We search for the share of I replaced by Cl that brings the mean nearest-neighbour distance of Bi2I5Br (single layer) to 2.9192 Å, allowing 0.0300 Å, using PBEsol in VASP. The setting can take the values 0, 40, 60, 80 and 100 %, and runs at intermediate settings are not possible.

The search begins at 40 %, which gives 2.8649 Å. Too low, but a single run does not tell us the direction. At 80 % the result is 2.7683 Å. Drawing a straight line through the last two points gives about 18 %. The nearest setting we can use, 0 %, yields 2.9962 Å. Between the neighbouring settings 0 % and 40 %, the result passes 2.9192 Å, but neither setting lands within the tolerance. The best available is 40 %, which gives 2.8649 Å. Interpolating linearly between the two results gives an estimate of about 23 %.